# Finding a target band gap among crystals that contain barium

Which of 11 crystals that contain barium has a band gap of 0.654 eV, within 0.100 eV? To find out, the band gap is calculated for one candidate at a time with r2SCAN in VASP 6.6.1. It should be kept in mind that the geometries come from a prior relaxation with PBE. Below, the candidates are listed together with their mean atomic mass, which is already known.

| candidate | mean atomic mass (u) |
|---|---|
| BaCu2SnSe4 (Ama2) | 87.38 |
| BaPb (Cmcm) | 172.26 |
| Ba2HfTaO6 (P4/mmm) | 73.01 |
| BaCa2PbSe (P4/mmm) | 100.73 |
| BaTiB2O6 (R-3) | 30.28 |
| BaRu2Bi2 (I4/mmm) | 151.49 |
| Ba2ZrRuO6 (C2/m) | 56.29 |
| Ba2SrHf3O9 (Cmmm) | 69.45 |
| Ba2ZrTiSe6 (Pmm2) | 88.76 |
| Ba2Zr2TiPbO9 (P3m1) | 57.08 |
| Ba3CdP2O (P4/mmm) | 86.05 |

Among crystals that contain barium, a higher mean atomic mass has mostly gone together with a smaller band gap in earlier results, and the search uses this to decide which candidate to try. We start with BaPb, for which the calculation gives 0.000 eV. Being below the target, the result points toward a lower mean atomic mass, so we calculate BaCa2PbSe (100.73 u) and find 0.000 eV. The result falls short of the target. We therefore choose Ba3CdP2O, with its lower mean atomic mass of 86.05 u, and the calculation gives 0.837 eV. From the last two points, a straight line reaches the target at a mean atomic mass of about 89.26 u. We therefore calculate Ba2ZrTiSe6, whose mean atomic mass of 88.76 u is closest, and obtain 0.000 eV. Since the value lies below the target, we turn to a crystal with a lower mean atomic mass, namely BaCu2SnSe4 with 87.38 u, and obtain 0.632 eV. This crystal is therefore the one the search was looking for.